Screening of crystals that contain magnesium for a given Debye temperature

The search covers 10 crystals that contain magnesium. Debye temperature is calculated successively with MACE-MPA-0 in MACE until a value within 10.00 K of 398.29 K is found. Mean atomic mass is already known for each candidate:

```
candidate	structure	mean atomic mass (u)
Mg2TaPt3	P4/mmm	136
Mg4HfSiO8	F-43m	31
BaMgSO	Cmcm	52
Mg3Si2GeP3N3	P31m	28
Mg4Se3S	Pm-3m	46
Mg7Mn	Fm-3m	28
Mg2ZnCdW4O16	C2	51
MgZnHg2Te4	Pmm2	125
Mg3Zn3Al3GaO12	Cm	28
Mg2Zn2CdTe5	Imm2	93
```

Trend used for selection, valid for crystals that contain magnesium: a higher mean atomic mass usually goes with a lower Debye temperature, according to earlier results.

Mg2TaPt3 is calculated first. Result: 297.15 K.

Since the value is below the target, Mg2Zn2CdTe5 is chosen for its lower mean atomic mass (93 u). Result: 185.12 K.

With Mg2Zn2CdTe5, the search moved away from the target, showing that mean atomic mass is not all that counts. Since the value is below the target, Mg3Si2GeP3N3 is chosen for its lower mean atomic mass (28 u). Result: 497.94 K.

A straight line through the last two results puts the target at a mean atomic mass of about 49 u. Of the candidates left, Mg2ZnCdW4O16 comes nearest, at 51 u, and it gives 395.92 K.

Search complete: this crystal meets 398.29 K.